### Screening crystals of space group P3 for a chosen mean nearest-neighbour distance

Goal: among 13 crystals of space group P3, a crystal with a mean nearest-neighbour distance of 1.711 Å (within 0.030 Å). Each candidate was run singly with MACE-MPA-0 in MACE. Known beforehand, the mean atomic mass of each candidate is listed below.

| candidate | mean atomic mass (u) |
|---|---|
| Ba2SrSi6N2O12 | 32.64 |
| Si9Sn2C | 41.85 |
| Pd6SiGe2 | 90.21 |
| Si9SnC2 | 32.96 |
| Si2GePbO8 | 38.67 |
| Sc3Al3Ga2B4N12 | 23.61 |
| Ta2NbN3 | 82.80 |
| ZrTiSi2O8 | 26.94 |
| LiAgI2O6 | 46.46 |
| Ta3NbV2N6 | 68.47 |
| Hf3Ru3BiAs2 | 133.06 |
| K4NbSbO6 | 38.92 |
| Ta4NbVN6 | 79.31 |

Among crystals of space group P3, a higher mean atomic mass had mostly gone with a larger mean nearest-neighbour distance in earlier results. The search was steered by this.

First candidate: Si9SnC2. Its mean nearest-neighbour distance came out as 2.024 Å. The last result was above the target. Next was Sc3Al3Ga2B4N12, chosen for its lower mean atomic mass of 23.61 u, and it gave 1.730 Å. Its result lay within the tolerance, so this was the crystal looked for. The search ended after two runs.